### Searching crystals that contain fluorine for a target elastic constant C44

Here I try to find, out of 10 crystals that contain fluorine, one whose elastic constant C44 is 33.95 GPa within 1.00 GPa. Each candidate is calculated separately with PBE in CP2K 2026.2. The volume per atom of each candidate is known from earlier calculations and is listed below.

```
candidate         structure  volume per atom (Å³)
BaPbF4                 R-3m                  19.5
LiCuBrF                 R3m                  18.4
NbSeF2               P4/mmm                  21.2
RbKCd2F6              Fm-3m                  18.3
CaPbF4                 R-3m                  16.2
NaScF4                 R-3m                  12.7
KSnF3      cubic perovskite                  21.4
SrPbF4                 R-3m                  17.6
La2AsClF2              P4mm                  20.9
NaInF4                 R-3m                  13.6
```

Earlier results for crystals that contain fluorine show that those with a larger volume per atom mostly have a lower elastic constant C44. I used this to choose among the candidates.

For BaPbF4, the first candidate, I get 24.89 GPa. The result is too low. I move to a smaller volume per atom and try CaPbF4 (16.2 Å³), which gives 34.88 GPa. This crystal meets the target of 33.95 GPa, which ends the search.